### Finding a target formation energy among crystals that contain tantalum

Which of 12 crystals that contain tantalum has a formation energy of −0.47 eV/atom, within 0.03 eV/atom? The formation energy was calculated with PET-OMat-S in UPET, one candidate at a time. For reference, here is the volume per atom of every candidate, taken from previous calculations.

<table>
<tr><th>candidate</th><th>structure</th><th>volume per atom (Å³)</th></tr>
<tr><td>TaB2</td><td>R-3m</td><td>9.84</td></tr>
<tr><td>Ta3Si4As2</td><td>C222</td><td>15.43</td></tr>
<tr><td>TaNbGaCo3</td><td>P-6m2</td><td>13.28</td></tr>
<tr><td>Ta3Mn3Sb2</td><td>Pmm2</td><td>16.85</td></tr>
<tr><td>Ta3CrMo2N6</td><td>C2/m</td><td>10.20</td></tr>
<tr><td>Ta6Al7</td><td>R-3m</td><td>16.31</td></tr>
<tr><td>Ta4WC5</td><td>R-3m</td><td>11.07</td></tr>
<tr><td>Ta2NbGe3</td><td>P-3m1</td><td>18.31</td></tr>
<tr><td>TaNbMoC3</td><td>Imm2</td><td>11.05</td></tr>
<tr><td>TaFeSb</td><td>half-Heusler</td><td>17.58</td></tr>
<tr><td>Ta2SiC</td><td>R-3m</td><td>14.07</td></tr>
<tr><td>Ta3Nb3P2C4</td><td>R32</td><td>15.45</td></tr>
</table>

Earlier results for crystals that contain tantalum show that those with a larger volume per atom mostly have a higher formation energy. This guides the choice of the next candidate.

Starting with TaFeSb, the calculated formation energy is −0.28 eV/atom.

Above the target, so the search turns to a smaller volume per atom. For Ta3Si4As2, with a volume per atom of 15.43 Å³, the result is −0.31 eV/atom.

Too high, so we looked for a smaller volume per atom. The choice is TaNbGaCo3, whose volume per atom is 13.28 Å³, and the result is −0.28 eV/atom.

The result for TaNbGaCo3 moved away from the target, against the rule of thumb, so the volume per atom is not all that matters. The search continues. Since the value is too high, the next candidate should have a smaller volume per atom. That is Ta4WC5, at 11.07 Å³, and it yields −0.46 eV/atom.

This crystal meets the target of −0.47 eV/atom and is the one we wanted. The search took four runs.